# Finding a crystal with a set effective electron mass among crystals of four elements

The question in this part is which of 12 crystals of four elements has an effective electron mass of 1.330 mₑ, within 0.050 mₑ, where the effective electron mass is calculated for one candidate at a time with PBEsol in GPAW.

The table below gives the band gap for each candidate, taken from earlier calculations.

```
candidate   structure  band gap (eV)
Mg2AlCuSe4      I-42m          1.370
Sc2AlInO6          R3          3.532
AlGaInAs3          Cm          0.540
Cs4PdPtC4       P-3m1          1.391
AlCdAgTe3          Cm          0.443
YScAl2O6        P-3m1          3.889
LaYTa2O8           C2          3.907
CuAgB2H8         P3m1          2.534
Zn4TeSe2S          P1          0.817
Tl6SiGeF14       Cmmm          3.388
Li2TiZnH8         P-1          1.177
Si2GeSn3N8         C2          1.058
```

Since earlier results for crystals of four elements show that a larger band gap generally comes with a larger effective electron mass, this was used as a guide in the search. The first calculation was done for Si2GeSn3N8, and the result is 0.211 mₑ. This is too low, so the next candidate should have a larger band gap: LaYTa2O8, with a band gap of 3.907 eV, which gives 1.341 mₑ. This meets the target of 1.330 mₑ within the tolerance, so the search ends with this crystal after two runs.